We search 10 crystals of space group I4/m for one with a Young's modulus of 118.9 GPa to within 10.0 GPa. Candidates are calculated one after another using PET-OMat-S in UPET. Earlier calculations provide the formation energy for every candidate. These values are collected below.

<table>
<tr><th>candidate</th><th>formation energy (eV/atom)</th></tr>
<tr><td>Ta4NbC4</td><td>-0.671</td></tr>
<tr><td>Y4ScAs5</td><td>-1.504</td></tr>
<tr><td>Sc5As4Se</td><td>-1.454</td></tr>
<tr><td>Hf5CN4</td><td>-1.681</td></tr>
<tr><td>Zr5CN4</td><td>-1.666</td></tr>
<tr><td>AlNi4</td><td>-0.324</td></tr>
<tr><td>HfTi4N5</td><td>-1.778</td></tr>
<tr><td>Cu4Pd</td><td>-0.076</td></tr>
<tr><td>Ag4TeS5</td><td>0.027</td></tr>
<tr><td>Sc4AlN5</td><td>-1.755</td></tr>
</table>

Earlier results for crystals of space group I4/m show a tendency for the Young's modulus to be lower when the formation energy is higher. This is used to guide the selection.

1. A first calculation for Zr5CN4 yields 353.4 GPa.
2. Since the result is too high, the next candidate should have a higher formation energy. We choose AlNi4, with -0.324 eV/atom, and obtain 208.7 GPa.
3. Because this is too high, the search moves to Ag4TeS5, a crystal with a higher formation energy of 0.027 eV/atom. Its result is 46.3 GPa.
4. The last two results define a straight line that reaches the target at a formation energy of about -0.130 eV/atom. The nearest candidate still available is Cu4Pd, with -0.076 eV/atom, and its result is 127.5 GPa.

No further crystals need to be examined, since this one meets the target within the tolerance.